We look for the share of Ga replaced by Al that brings the volume per atom of Ga2TeSe (P-6m2) to 26.37 Å³ within 0.03 Å³, using LDA in GPAW 26.7.0. Runs are possible at 0, 25, 50, 75 and 100 %, and at no other setting.

At 100 %, the first calculation yields 26.72 Å³.

The run at the extreme setting returns a value above the target. This leaves settings on one side only, and the next candidate there is 50 %. It yields 26.38 Å³.

The result meets the target 26.37 Å³ within the tolerance, and we stop here after two runs.